We want to find the strain along [100] under uniaxial stress at which the volume per atom of ZnHgS2 (P-4m2) reaches 22.365 Å³, within 0.008 Å³. We answer this with calculations using Stillinger-Weber in LAMMPS. Only the following settings are possible for the runs: -0.75, 0, +0.75 and +1.5 %.

We start at 0 %. The result is 22.307 Å³.

The value so far is too low. We know that stretching a crystal usually gives it more volume. So the next run used +0.75 %. It gave 22.360 Å³.

This is within the tolerance, and the search is finished.